## A target mean nearest-neighbour distance among crystals that contain carbon

Among 12 crystals that contain carbon, the aim is to find one with a mean nearest-neighbour distance of 2.0137 Å, within 0.0300 Å, by calculating the mean nearest-neighbour distance with r2SCAN-L in VASP for one candidate after another. Already known for each candidate is the mean atomic mass, given in the following table.

```
candidate          mean atomic mass (u)
CsAlC2O6 (R-3)                     28.0
CuAg2C3S3N3 (Cm)                   37.8
Hf3C2N (I4/mmm)                    95.6
Zr2C (CdI2 type)                   64.8
NbV3C4 (Pm-3m)                     36.7
Ti3AlC (Pm-3m)                     36.5
Ti6AlSnC2 (Fm-3m)                  45.7
HfTaC2 (R-3m)                      95.9
ZrTaC2 (R-3m)                      74.0
Se2C (C222_1)                      56.7
V2W3C5 (P-6m2)                     71.3
KAlC2O6 (R-3)                      18.6
```

For crystals that contain carbon, earlier results indicate that the mean nearest-neighbour distance is mostly larger where the mean atomic mass is higher. The search uses this as a guide.

The search starts with HfTaC2, which gives 2.2614 Å.

That is too high, so a crystal with a lower mean atomic mass comes next: ZrTaC2, whose mean atomic mass is 74.0 u. It gives 2.2709 Å.

Here the rule of thumb fails: ZrTaC2 moved the result away from the target, and the mean atomic mass is clearly not all that counts. The search proceeds. Next, because the value is too high, comes Se2C, whose mean atomic mass of 56.7 u is lower. Its result is 2.0042 Å.

The crystal thus meets the target within the tolerance, and the search ended.